## Identifying a crystal with a set volume per atom among crystals of space group Pmm2

We seek, among 10 crystals of space group Pmm2, a crystal whose volume per atom equals 12.72 Å³ to within 0.20 Å³. Each candidate is computed in turn with LDA in VASP.

For every candidate, mean atomic mass is known in advance:

<table>
<tr><th>candidate</th><th>mean atomic mass (u)</th></tr>
<tr><td>LaNbPb2O6</td><td>74</td></tr>
<tr><td>Zr2Pt2Si3Ge</td><td>91</td></tr>
<tr><td>TaNb2VN4</td><td>59</td></tr>
<tr><td>Ru2AsO</td><td>73</td></tr>
<tr><td>ZrTiMo2N4</td><td>48</td></tr>
<tr><td>HfTi2Pb3O9</td><td>69</td></tr>
<tr><td>ScNbPb2O6</td><td>65</td></tr>
<tr><td>Zr3HfO8</td><td>48</td></tr>
<tr><td>Co2CuAg</td><td>72</td></tr>
<tr><td>Ag3Au</td><td>130</td></tr>
</table>

Guided by earlier results for crystals of space group Pmm2, in which a higher mean atomic mass mostly accompanies a larger volume per atom, the search picks candidates accordingly.

The first candidate, Ag3Au, gives a volume per atom of 16.20 Å³. Next is Zr2Pt2Si3Ge, whose mean atomic mass of 91 u is lower. Its result is 16.16 Å³. Since the value is too high, TaNb2VN4 is tried next, having a lower mean atomic mass of 59 u. It yields 9.97 Å³. Next comes Ru2AsO, whose mean atomic mass of 73 u is closest to the linear estimate of 73 u. Its result is 12.55 Å³. Matching the target of 12.72 Å³, this crystal is the one sought, found after four runs.